Finding the biaxial strain in the (0001) plane at which GaInSeS (P-6m2) reaches a target minimum direct gap

Calculations with HSE06@PBE in GPAW are used to locate the biaxial strain in the (0001) plane at which GaInSeS (P-6m2) has a minimum direct gap of 1.295 eV, within 0.030 eV. The crystal structures used in these calculations had previously been relaxed with PBE+D3(BJ). Calculations are available only at -1.5, -0.75, 0, +0.75 and +1.5 %.

The first run, at +1.5 %, gives 0.958 eV.

A value that is too low at the extreme setting of the range leaves only one direction open. The search continued with +0.75 % and obtained 1.122 eV.

A straight line through the previous two results crosses the target at about −0.04 %. Taking the nearest available setting, 0 %, yields 1.290 eV.

The result is close enough to 1.295 eV to lie within the tolerance, so the search stops here.

The table below lists all runs described above in the order in which they were carried out.

| strain (%) | minimum direct gap (eV) |
|---|---|
| 1.5 | 0.958 |
| 0.75 | 1.122 |
| 0 | 1.290 |